Goal: a band gap of 2.61 eV, within 0.20 eV, among 13 crystals that contain oxygen. Method PBE+D3, program GPAW, one crystal per run. Input structures: relaxed with LDA. Mean atomic mass of each candidate, already known:

| candidate | structure | mean atomic mass (u) |
|---|---|---|
| ZnO | wurtzite | 40.69 |
| SiGeO4 | I4_1md | 27.45 |
| BaCu3O4 | Cmmm | 49.00 |
| Ag2BiSbO6 | R3 | 64.25 |
| AlGaIn2O6 | Cm | 42.23 |
| Ag2BiAsO6 | R3 | 59.56 |
| SiGe3O8 | Immm | 31.16 |
| SiO2 | rutile | 20.03 |
| Ag2BiPO6 | R3 | 55.17 |
| MgSnO3 | R-3 | 38.20 |
| Si3GeO8 | Immm | 23.74 |
| GeO2 | rutile | 34.88 |
| MgSiO3 | R-3 | 20.08 |

Previous results for crystals that contain oxygen: higher mean atomic mass, mostly smaller band gap. Used to order the candidates.

First candidate: BaCu3O4. Band gap: 0.00 eV. This is too low, so the next candidate has a lower mean atomic mass: SiGe3O8, with 31.16 u. It gives 2.59 eV. SiGe3O8 reaches 2.59 eV, which meets the target. Two runs in total.